# Ga4SbAs2P (Cm): finding the thickness of a film with (010) faces that gives a chosen ionisation energy

Goal: find the thickness of a film with (010) faces at which Ga4SbAs2P (Cm) has an ionisation energy of 4.99 eV (±0.01 eV). All runs used PBE in Quantum ESPRESSO 7.5. Runs are only available at 4.1, 6.2, 8.2 and 10.3 Å.

Starting at 10.3 Å: 4.88 eV. The value from the first run, at the edge of the available settings, is too low. That leaves one direction only, and 6.2 Å gives 4.99 eV. This is within the tolerance, and the search is done.